Among 8 sheets that contain phosphorus, which reaches an electron affinity of 4.703 eV to within 0.030 eV? VASP calculations with r2SCAN+rVV10, one candidate at a time, will tell. Earlier calculations give the following mean nearest-neighbour distances for the candidates.

| candidate | form | mean nearest-neighbour distance (Å) |
|---|---|---|
| MgSnP2S6 | single layer | 2.1785 |
| PbPTe3 | single layer | 2.5759 |
| SnPS3 | single layer | 2.1987 |
| CoPS3 | 2 layers | 2.1517 |
| AgBiP2Se6 | 2 layers | 2.3270 |
| MnPS3 | single layer | 2.1431 |
| BP | turned 180°, B over B | 1.8470 |
| CrPS4 | 2 layers | 2.0989 |

Among sheets that contain phosphorus, a larger mean nearest-neighbour distance has mostly gone with a smaller electron affinity in earlier results, and the search uses this. We start with MgSnP2S6 and obtain 3.713 eV. Since that is too low, BP, with a smaller mean nearest-neighbour distance of 1.8470 Å, is next. Result: 4.693 eV. This is the crystal that was looked for. Total: two runs.